## Finding a crystal with a chosen density among crystals of space group I4mm

The task is to pick from 10 crystals of space group I4mm the one whose density comes within 0.2 g/cm³ of 5.9 g/cm³. Calculations with PBE in the unnamed code are run for one candidate at a time. For each candidate we already know the mean atomic mass, as shown in the following table.

```
candidate  mean atomic mass (u)
Al3BN2                    19.96
TaMo2C3                   68.15
MnO                       35.47
TaTe2H                   109.29
YN                        51.46
La2SnO4                   65.79
PbS                      119.63
BaB                       74.07
AgCl                      71.66
SnSe                      98.84
```

For crystals of space group I4mm, earlier results indicate that mean atomic mass and density mostly rise together: those with a higher mean atomic mass tend to have a higher density. We let this steer the search.

Beginning with AgCl, we find 5.4 g/cm³. That falls short, so we pick a candidate with a higher mean atomic mass, namely BaB (74.07 u), which yields 4.2 g/cm³. Contrary to our rule of thumb, BaB takes us further from the target. Clearly the mean atomic mass does not decide everything, and the search goes on. We are below the target and therefore move to a higher mean atomic mass. For SnSe, at 98.84 u, we find 5.9 g/cm³. This is the crystal we were looking for, and it took three runs to find it.